## Matching a required volume per atom among crystals of space group P4/mmm

Calculations with PET-OMat-S in UPET 0.3.1, made for one candidate at a time, are to find which of 10 crystals of space group P4/mmm has a volume per atom of 11.69 Å³, within 0.30 Å³. Below, each candidate is listed with its mean atomic mass, which is already known.

```
candidate  mean atomic mass (u)
Sc2V2CuPt                    75
Fe4Co3Pd                     63
Mn2ZnPd                      70
Zn4Ni5Si                     58
GaAgRe2                     138
Ba2TaSnO6                    67
Cu3Ru                        73
NiHg2                       153
RbKSn2I6                    112
MnGa2Co                      63
```

Earlier results for crystals of space group P4/mmm show that those with a higher mean atomic mass mostly have a larger volume per atom. This relation guides the choice among the candidates.

The first candidate is MnGa2Co, whose volume per atom comes out as 12.70 Å³. This is too high, so a crystal with a lower mean atomic mass comes next: Zn4Ni5Si, with a mean atomic mass of 58 u. It gives 11.87 Å³. The result agrees with 11.69 Å³ within the tolerance, which identifies this crystal as the one sought.